In this section, the biaxial strain in the (001) plane was sought at which the strain normal to the plane of Mg14SiBi (Amm2) reached -0.799 % to within 0.100 %. The runs were made with PET-OMAD-S in UPET. No settings other than -1.5, -0.75, +0.75 and +1.5 % could be used for the runs.

Starting at -0.75 %, the calculation gave 0.615 %. The current result was too high. As a crystal that is stretched in a plane usually gets thinner across it, the setting was moved to +1.5 %, where the value came out at -1.178 %. By a linear estimate through the last two points, the target lay at about +1.02 %. At +0.75 %, the nearest setting that could be used, the result was -0.582 %. No setting met the tolerance. The target of -0.799 % fell between the results for the adjacent settings +0.75 % and +1.5 %, of which +0.75 % came closer with -0.582 %. Linear interpolation placed the target at about +1.02 %.